Among 11 crystals of three elements, the search is for a crystal with a maximum zone-centre phonon frequency without LO shift of 660.05 cm⁻¹, allowing 20.00 cm⁻¹. Each candidate's maximum zone-centre phonon frequency without LO shift is computed in turn with optB88-vdW in CP2K.

The following table gives the volume per atom for every candidate, taken from earlier calculations.

| candidate | structure | volume per atom (Å³) |
|---|---|---|
| KNbO3 | Amm2 | 13.194 |
| InTlTe2 | I4/mcm | 34.598 |
| Ga2SbAs | P-4m2 | 27.295 |
| YGaN2 | P-4m2 | 15.037 |
| GeBi2Te4 | I-4m2 | 35.290 |
| HfTiN2 | P-6m2 | 10.613 |
| ZnSnSb2 | P-4m2 | 33.367 |
| ZrTaN2 | P-3m1 | 11.667 |
| SrPCl | I4mm | 29.371 |
| In3As2P | I-4m2 | 28.916 |
| AlCuO2 | R-3m | 10.242 |

For crystals of three elements, earlier work suggests a general tendency: where the volume per atom is larger, the maximum zone-centre phonon frequency without LO shift is mostly lower. The search makes use of this.

For KNbO3, the first crystal examined, the result is 575.40 cm⁻¹. Too low, then. Moving to a smaller volume per atom leads to AlCuO2 (10.242 Å³), for which the calculation returns 727.87 cm⁻¹. A linear estimate from the last two results gives a volume per atom of about 11.555 Å³. ZrTaN2 is nearest among those left. Its volume per atom is 11.667 Å³, and it gives 481.82 cm⁻¹. The result falls short of the target, and the search turns to a smaller volume per atom. The choice is HfTiN2, at 10.613 Å³, which yields 659.73 cm⁻¹. With this value close to 660.05 cm⁻¹, the search has found its crystal after four runs.